Tuning the mean nearest-neighbour distance of ZrPdS4 (P2/m) by biaxial strain in the (100) plane

The question was at which biaxial strain in the (100) plane the mean nearest-neighbour distance of ZrPdS4 (P2/m) reached 2.4988 Å, within 0.0009 Å. I answered it with calculations using rVV10 in the unnamed code. I was limited to runs at -1.2, 0, +1.2 and +2.4 %, so no intermediate settings were tried.

At 0 %, the first result was 2.4923 Å. The result so far was too low, and stretching a crystal usually moves its atoms apart. That pointed to +1.2 % as the next setting, which gave 2.4985 Å. With that run inside the tolerance, the search was complete after two runs.